### Search for a target estimated Vickers hardness among crystals that contain tin

Which of 12 crystals that contain tin has an estimated Vickers hardness of 4.3 GPa, within 0.2 GPa? To answer this, the estimated Vickers hardness is calculated for one candidate at a time with LDA in CP2K.

Known from earlier calculations, the bulk modulus of the candidates is as follows.

```
candidate  structure  bulk modulus (GPa)
Si3Ge5Sn2       Imm2               72.22
Si3Sn           Cmcm               79.76
SiSn            R-3m               59.39
SiGe2Sn         Pmm2               68.04
Si3GeSn2        Imm2               71.11
Si3Sn5         P-43m               59.84
Ge3Sn          P-4m2               62.55
Si5Sn          I-4m2               85.20
SnC         wurtzite              145.78
Si3Sn           P3m1               78.00
Si4GeSn3          Cm               65.94
Si6SnC            Pm              103.32
```

Guided by earlier results for crystals that contain tin, in which a higher bulk modulus mostly came with a higher estimated Vickers hardness, the search picks its candidates accordingly.

1. Calculation begins with Si4GeSn3, which gives 5.8 GPa.
2. A lower bulk modulus is needed after this high result, and Si3Sn5, at 59.84 GPa, is calculated next, giving 5.7 GPa.
3. Since the result exceeds the target, the next candidate is SiSn, with a lower bulk modulus of 59.39 GPa. Its result is 4.4 GPa.

This crystal is therefore the one sought, and the search ends.